The task is to identify which of 12 films that contain indium has an ionisation energy within 0.03 eV of 5.22 eV, calculating the ionisation energy with PBE in VASP 6.6.1 for one candidate at a time. Values of band gap from earlier calculations are available for all candidates and are shown in the following table.

```
candidate          crystal structure                    film  band gap (eV)
Al2GaIn2P5(11-20)                R3m                   6.0 Å          0.678
Ga3InSb4(11-20)                  R3m                   4.5 Å          0.973
AlGaIn2As4(010)                   Cm                   6.3 Å          0.467
Ga3InO6(0001)                      –  9 Å, In at the surface          1.660
Sc4InN5(110)                  I4/mmm                   4.6 Å          0.987
Al2InAs3(11-20)                 P3m1                   8.3 Å          1.209
AlInCu2O4(010)                  C2/m                   6.2 Å          0.405
Ga2In3As2P3(010)                  Cm                   4.1 Å          1.755
AlIn2As3(11-20)                 P3m1                   6.4 Å          0.546
InAs(11-20)                 wurtzite                   8.7 Å          1.000
Ga3In2P5(100)                   Imm2                   8.0 Å          1.427
GaIn3Sb4(010)                     Cm                  11.5 Å          0.487
```

Among films that contain indium, a larger band gap has mostly gone with a higher ionisation energy in earlier results, and the search uses this as a guide.

1. We start with AlIn2As3(11-20): 5.09 eV.
2. To bring the value up, Ga3InSb4(11-20) is chosen for its larger band gap of 0.973 eV. It yields 4.84 eV.
3. The result for Ga3InSb4(11-20) moved away from the target, against the rule of thumb, so the band gap is not all that counts. The search continues. To bring the value up, Ga3In2P5(100) is chosen for its larger band gap of 1.427 eV. It yields 5.33 eV.
4. Linear estimate from the last two results: a band gap of about 1.325 eV. Nearest remaining candidate: Al2InAs3(11-20) (1.209 eV). Result: 5.21 eV.

This crystal meets the target of 5.22 eV, and the search stops here.